The aim is to find the share of V replaced by Cr that brings the volume per atom of V (bcc) to 12.84 Å³, within 0.07 Å³. Each run is a MACE-MPA-0 calculation in MACE. For reference, the available settings are 0, 25, 50, 75 and 100 %, and no others.

At 0 %, the first calculation yields 13.22 Å³. A value above the target at the outermost setting leaves settings on one side only. The next, 25 %, yields 12.82 Å³. That is close enough to the target of 12.84 Å³, and the search stops here. By interpolation, the value would equal 12.84 Å³ at about 23.8 %.